Here the task is to pick, out of 10 crystals that contain lead, one whose band gap is 0.36 eV, within 0.05 eV. Each candidate is run separately with rev-vdW-DF2 in VASP. Based on earlier calculations, the candidates have the following formation energy:

```
candidate    structure  formation energy (eV/atom)
Si4Ge2PbC3         R3m                        0.13
SnPbTe2         Pmn2_1                       −0.35
TiPbC2            P3m1                        0.63
SnPb4Te4Se        P4mm                       −0.21
MgPbS2             R3m                       −0.94
SnPbBr6           P312                       −0.97
PbO             Pmn2_1                       −1.22
Mo3Sn2Pb2C3       P3m1                        0.46
GePb6C5           P3m1                        1.32
GePbSeS           Amm2                       −0.36
```

Among crystals that contain lead, a higher formation energy mostly goes with a smaller band gap, at least in earlier results. That is a useful guide here.

For Si4Ge2PbC3, the first candidate, the calculation gives 0.00 eV. The value falls short, so the choice falls on SnPbTe2, which has a lower formation energy of −0.35 eV/atom. It gives 0.39 eV. It falls within the tolerance, so the crystal has been found.